For 12 crystals that contain phosphorus, the aim was to find one with a volume per atom of 12.738 Å³, within 0.500 Å³. The volume per atom was obtained one candidate at a time, with PBE in the unnamed plane-wave code. The following table lists the mean atomic mass of each candidate, as already known:

| candidate | mean atomic mass (u) |
|---|---|
| Bi3P2 (R-3c) | 137.78 |
| BP (R-3m) | 20.89 |
| MgAlPS4 (I-4) | 30.07 |
| PN (Pmc2_1) | 22.49 |
| Ge4P (R-3m) | 64.30 |
| AlP (P4_2/mnm) | 28.98 |
| BP4 (P4/mmm) | 26.94 |
| Nb3P (I4/mmm) | 77.42 |
| BaCa2P2 (P-3m1) | 55.89 |
| GaP (zinc blende) | 50.35 |
| TaPTe (P4/mmm) | 113.17 |
| Si2P (P4/mmm) | 29.05 |

Among crystals that contain phosphorus, earlier results indicate that the volume per atom is mostly larger where the mean atomic mass is higher. This served as a guide in the search.

For Ge4P, the first candidate, the volume per atom came out as 22.385 Å³. The result exceeded the target, and BP, whose mean atomic mass was 20.89 u, was chosen for its lower mean atomic mass. It gave 12.738 Å³. The tolerance is met, so this is the crystal that was being looked for.